Adjusting strain along [010] under uniaxial stress to reach a target mean nearest-neighbour distance in MgZnCdHg3Te6 (P1)

The aim is to find the strain along [010] under uniaxial stress at which the mean nearest-neighbour distance of MgZnCdHg3Te6 (P1) reaches 2.7138 Å, within 0.0006 Å, using LDA calculations in VASP. For now, the runs are limited to the settings 0, +1.2, +2.4 and +3.6 %.

Starting at +1.2 %, the calculation gives 2.7060 Å. Our value at this stage is too low, and stretching a crystal usually moves its atoms apart. The next setting is therefore +2.4 %, with a result of 2.7096 Å. Using a straight line through the two latest results gives about +3.8 %, and the run at +3.6 %, the nearest setting, gives 2.7136 Å. The search is complete after three runs, since the value meets the tolerance.